Among 11 crystals that contain cadmium, I looked for one with a formation energy of -0.437 eV/atom within 0.020 eV/atom, calculating the formation energy with MS2 in GPAW 26.7.0 for one candidate at a time. The following table lists the mean atomic mass, already known for every candidate.

| candidate | structure | mean atomic mass (u) |
|---|---|---|
| Cd2TeSe | R3m | 107.8 |
| Cd4TeSeS2 | Cm | 90.0 |
| Cd2TeSe | P3m1 | 107.8 |
| Cd2PbSe3 | I-4m2 | 111.5 |
| AlGaCdTe4 | I-4 | 102.8 |
| ZnCd2Se3 | I-4m2 | 87.9 |
| MgCdSe2 | P3m1 | 73.7 |
| MgCdSeS | R3m | 61.9 |
| Cd2TeSe | P-4m2 | 107.8 |
| BeCdSeS | R3m | 58.1 |
| ZnCdSeS | R3m | 72.2 |

For crystals that contain cadmium, previous results indicate that the formation energy is mostly higher when the mean atomic mass is higher. This guided my selection.

My first calculation was for MgCdSeS, giving -1.026 eV/atom. The value falls short of the target. I therefore chose a candidate with a higher mean atomic mass, namely Cd2PbSe3 (111.5 u), and obtained -0.440 eV/atom. The crystal thus meets the criterion, and the search was complete after two runs.